At what share of Te replaced by Se is the mean nearest-neighbour distance of BiSbTe3 (R3m) 2.942 Å, to within 0.010 Å? We find out with PET-OMat-S+D3(BJ) calculations in UPET 0.3.1. Runs are possible only at 0, 33.3, 66.7 and 100 %.

At 100 %, the first result is 2.862 Å. The first run uses the setting at one end of the range and gives a value that is too low. Only settings on one side remain, so 33.3 % comes next. It gives 2.989 Å. The last two runs, joined by a straight line, point to about 58 %. The next run, at 66.7 %, the nearest available setting, gives 2.941 Å. The value falls within the tolerance. No further run is needed.